Calculations with PBEsol in VASP search 12 films with (100) faces that contain phosphorus for a minimum direct gap of 1.0 eV, within 0.1 eV, one candidate at a time.

Earlier calculations give the mean nearest-neighbour distance of each candidate, as the table below lists.

```
candidate,crystal structure,film,mean nearest-neighbour distance (Å)
In3As2P(100),Imm2,4.3 Å,2.531
In2PBr(100),Pmn2_1,6.2 Å,2.697
Al2GaP3(100),Imm2,3.9 Å,2.288
Al3Ga2As4P(100),I-4m2,8.0 Å,2.410
Al6SbAs2P3(100),C2,18.0 Å,2.404
Al2InP3(100),Imm2,5.9 Å,2.372
In3SbP2(100),I-4m2,10.8 Å,2.585
Al2Ga2InP5(100),I-4m2,7.8 Å,2.357
Ag3PS4(100),Pmn2_1,7.5 Å,2.192
AlGa4P5(100),I-4m2,7.7 Å,2.331
In4AsPN2(100),–,"8 Å, As at the surface",2.222
AlGa4As4P(100),Imm2,8.0 Å,2.397
```

Among films with (100) faces that contain phosphorus, a larger mean nearest-neighbour distance mostly goes with a smaller minimum direct gap, as earlier results show. The search uses this to pick candidates.

For the first candidate, Al6SbAs2P3(100), the calculation gives 0.7 eV.

To raise the result, the next candidate is Al2Ga2InP5(100), whose mean nearest-neighbour distance of 2.357 Å is smaller. It gives 1.5 eV.

A straight line through the last two results puts the target at a mean nearest-neighbour distance of about 2.386 Å. Of the candidates left, AlGa4As4P(100) comes nearest with 2.397 Å, and it gives 1.0 eV.

This crystal is the one the search looks for, so the search ends.